This section describes a search among 10 crystals of space group R3m that contain nitrogen for a band gap of 0.8 eV, allowing 0.1 eV. Candidates are calculated one at a time with r2SCAN in GPAW. For each candidate, the volume per atom is already known from earlier calculations, and we list it below.

```
candidate  volume per atom (Å³)
AgCNO                    14.874
AlGa3P3N                 17.868
NaSiNO                   16.580
ScAlN2                   12.427
NaSeCN                   21.602
ZnGeN2                   11.531
TiAlCN                    9.473
AlBAsN                   12.413
TiMoCN                   10.017
ZrTiCN                   11.210
```

The search is guided by a trend seen in earlier results for crystals of space group R3m that contain nitrogen, namely that those with a larger volume per atom mostly also have a larger band gap.

Our first calculation is for ScAlN2, and the result is 3.4 eV. We are above the target, so a crystal with a smaller volume per atom comes next. For TiAlCN, with 9.473 Å³, the value is 0.0 eV. From a straight line through the two latest results, the target should be near a volume per atom of 10.168 Å³. The nearest candidate left is TiMoCN, at 10.017 Å³, with a result of 0.0 eV. The result lies below the target, and we therefore turn to a crystal with a larger volume per atom: AlBAsN, whose volume per atom is 12.413 Å³. It gives 0.6 eV. The outcome of this search is negative. Judging from the values already obtained and from the rule that guided the choice of candidates, the crystal sought would have a volume per atom somewhere between 12.413 Å³ and 12.427 Å³. Among the candidates not yet tried, there is none in this range. The closest value we obtained was 0.6 eV, for AlBAsN.